# Determination of the biaxial strain in the (001) plane at which WMoO6 (Pm) attains a target density

The aim was to find the biaxial strain in the (001) plane for which the density of WMoO6 (Pm) equals 6.10 g/cm³ to within 0.01 g/cm³. To this end, rev-vdW-DF2 calculations were run with VASP 6.6.1. For this search, computations are limited to the settings -2, -1, 0, +1 and +2 %.

A first calculation was made at 0 %, yielding 6.13 g/cm³. So far the result is too high. It is known that stretching a crystal usually lowers its density. Accordingly, +2 % is chosen as the next setting, and 6.06 g/cm³ is obtained.

According to a straight line through the last two runs, the target lies at about +0.9 %. The closest setting available, +1 %, gave 6.10 g/cm³. The tolerance is met, and the search is concluded with three runs in total.